Which of these 12 crystals that contain fluorine has a band gap of 8.38 eV, give or take 0.20 eV? One candidate at a time, PBE0 calculations in Quantum ESPRESSO answer that. Structures came from an earlier relaxation with r2SCAN.

The mean atomic mass is already known for every candidate, as listed below.

| candidate | structure | mean atomic mass (u) |
|---|---|---|
| KCdCO3F | P-6m2 | 32.9 |
| MgZnCo2F10 | C2 | 28.4 |
| CsF | rock salt | 76.0 |
| KNiF3 | cubic perovskite | 31.0 |
| RbF | rock salt | 52.2 |
| CsKF2 | P4/mmm | 52.5 |
| KF | rock salt | 29.0 |
| MgV2ZnF10 | C2 | 27.3 |
| CsRb2ScF6 | I4/m | 46.3 |
| CsNiF3 | cubic perovskite | 49.7 |
| MgZnFe2F10 | C2 | 28.0 |
| CsNa2ScF6 | I4/m | 33.8 |

The choice is guided by a trend seen in earlier results for crystals that contain fluorine: a higher mean atomic mass mostly goes with a larger band gap.

The first candidate is MgV2ZnF10, and its band gap comes out as 4.12 eV. With the last result too low, RbF follows (mean atomic mass 52.2 u, which is higher), and it gives 8.38 eV. Close enough: this is the crystal that was wanted.